# Finding the biaxial strain in the (0001) plane that gives Bi3Sb5 (R3m) a chosen strain normal to the plane

At which biaxial strain in the (0001) plane does the strain normal to the plane of Bi3Sb5 (R3m) reach −1.527 %, within 0.200 %? Calculations with PBEsol in VASP answer this. The possible settings are -1.5, -0.75, +0.75 and +1.5 %. Values between them were not calculated.

The first run, at −0.75 %, gives 0.826 %. The result so far was too high. Since a crystal that is stretched in a plane usually gets thinner across it, the next run used +0.75 %. It gave −0.796 %. The last two runs define a straight line. It meets the target at about +1.43 %. The next run is at +1.5 %, the nearest setting. The result is −1.569 %. This is close enough to the target. The search took three runs in all.

Each run described above is listed below. The rows follow the order of the runs.

| strain (%) | normal strain (%) |
|---|---|
| −0.75 | 0.826 |
| 0.75 | −0.796 |
| 1.5 | −1.569 |